The question was which of 15 crystals that contain thallium had a maximum zone-centre phonon frequency without LO shift of 316 cm⁻¹, within 10 cm⁻¹. It was answered by PBEsol calculations in Quantum ESPRESSO, one candidate after another. Earlier calculations had already given the bulk modulus for every candidate, as shown in the following table.

| candidate | structure | bulk modulus (GPa) |
|---|---|---|
| Tl3BiSe3 | R3m | 23.6 |
| KTlI2 | P-3m1 | 15.2 |
| MgZrTlIr | F-43m | 138.1 |
| YTlSe2 | R-3m | 45.2 |
| Tl3SbSe3 | R3m | 23.3 |
| RbTlO2 | R-3m | 80.7 |
| TlHg | CsCl type | 37.8 |
| CaTl3 | Cu3Au type | 40.3 |
| Sc3TlB | Pm-3m | 82.1 |
| InTlS2 | R-3m | 55.5 |
| TlNi2S2 | I4/mmm | 57.5 |
| TlBr | CsCl type | 27.7 |
| LiTl | CsCl type | 33.1 |
| TlCl | CsCl type | 31.5 |
| YTlS2 | R-3m | 51.7 |

Earlier results for crystals that contain thallium showed that those with a higher bulk modulus mostly had a higher maximum zone-centre phonon frequency without LO shift. This guided the choice of candidates. The first candidate was LiTl, with a maximum zone-centre phonon frequency without LO shift of 261 cm⁻¹. This was too low, so a crystal with a higher bulk modulus came next: YTlSe2, with a bulk modulus of 45.2 GPa. It gave 198 cm⁻¹. Against expectation from the bulk modulus, the result for YTlSe2 moved away from the target. The search continued with other candidates. To raise the value, a higher bulk modulus was needed. RbTlO2, with a bulk modulus of 80.7 GPa, came next and gave 412 cm⁻¹. The straight line through the two latest results met the target at a bulk modulus of about 64.8 GPa, and TlNi2S2, at 57.5 GPa, was the nearest candidate left. It gave 316 cm⁻¹. With 316 cm⁻¹, TlNi2S2 came within the tolerance, and the search stopped after four runs.